# Screening crystals that contain selenium for a target effective electron mass

Which of the 11 crystals that contain selenium reaches an effective electron mass of 0.072 mₑ, within 0.010 mₑ? To answer this, LDA calculations in VASP are run for one candidate at a time. Structures used here come from an earlier relaxation with r2SCAN. The table below lists the band gap for each candidate, taken from earlier calculations.

| candidate | structure | band gap (eV) |
|---|---|---|
| CaMg2ZnCd2Se6 | Cm | 1.30 |
| MgCd7Se8 | P3m1 | 0.50 |
| BaYSe2F | P4/mmm | 1.43 |
| Zn8Te7Se | Pmm2 | 0.84 |
| MgInAsSe | R3m | 0.43 |
| BeCdSeS | Pmm2 | 1.37 |
| BeCd4Te3Se2 | Cm | 0.43 |
| Mg6Se5S | P-62m | 2.32 |
| Ba4Y2ScSbSe10 | Cm | 1.03 |
| LiGaSe2 | I-42d | 2.00 |
| ZnCd7Se8 | P3m1 | 0.35 |

For crystals that contain selenium, earlier results point to a link: a larger band gap usually comes with a larger effective electron mass. The search uses this as a guide.

A first calculation, for Mg6Se5S, yields an effective electron mass of 0.144 mₑ. The value lies above the target, so the search turns to a smaller band gap and takes LiGaSe2, at 2.00 eV. This gives 0.226 mₑ. This does not follow the rule of thumb: LiGaSe2 lies further from the target than before, so more than the band gap is involved. The search continues. With the result too high, CaMg2ZnCd2Se6 is chosen for its smaller band gap of 1.30 eV. It yields 0.135 mₑ. The last two results, joined by a straight line, point to a band gap near 0.82 eV. Next is Zn8Te7Se, whose band gap of 0.84 eV is closest, and it gives 0.076 mₑ. Here the search stops, since this crystal meets the target within the tolerance.